Mean nearest-neighbour distance of TaNbVN3 (P3m1) as a function of strain along [1-100] under uniaxial stress

For TaNbVN3 (P3m1), the strain along [1-100] under uniaxial stress is sought at which the mean nearest-neighbour distance equals 2.1480 Å, within 0.0002 Å. Calculations with PET-OMAD-S, carried out in UPET 0.3.1, provide the answer. Only the settings -1, 0, +1 and +2 % are accessible to calculation.

Starting at 0 %, one obtains 2.1472 Å.

The value obtained so far is too low. Since stretching a crystal usually moves its atoms apart, the next run is made at +1 %, which gives 2.1480 Å. It agrees with the target of 2.1480 Å within the tolerance, which concludes the search.